Adjusting biaxial strain in the (001) plane to reach a target mean nearest-neighbour distance in ZrSnPb2O6 (Pmm2)

Calculations at the SevenNet-l3i5+D3(BJ) level in SevenNet are used here to find at which biaxial strain in the (001) plane the mean nearest-neighbour distance of ZrSnPb2O6 (Pmm2) equals 2.1320 Å, within 0.0007 Å. For now, the runs are limited to the settings -1, 0, +1 and +2 %.

At 0 %, the first result is 2.1278 Å. Our value at this stage is too low, and stretching a crystal usually moves its atoms apart. The next setting is therefore +2 %, with a result of 2.1371 Å. From the last two runs, a straight line puts the target at about +0.9 %. Closest to that is +1 %, with a result of 2.1324 Å. After three runs, +1 % gives 2.1324 Å, which is close enough to 2.1320 Å.

In the table that follows, each run described so far is listed in the order in which it was made.

```
strain (%)  mean nearest-neighbour distance (Å)
0                                        2.1278
2                                        2.1371
1                                        2.1324
```